The mean nearest-neighbour distance of Ta3AgPtW3 (Pmmm) is to be brought to 2.750 Å, within 0.003 Å. The required biaxial strain in the (001) plane is found by runs with PBEsol, done in the unnamed plane-wave code. Runs are possible only at -2.25, -1.5, -0.75 and 0 %.

First, 0 % is tried. It gives 2.760 Å. The present value is too high. The side to search is set by a known relation: stretching a crystal usually moves its atoms apart. Accordingly -0.75 % is used. It yields 2.756 Å. Moving on in the same direction, -1.5 % is tried. It gives 2.741 Å. The target of 2.750 Å is bracketed by -1.5 % and -0.75 %. These settings are neighbours, so nothing lies between them. Neither result is within the tolerance. -0.75 % gives the closest value, 2.756 Å. The estimate from a straight line between the two is about -1.05 %.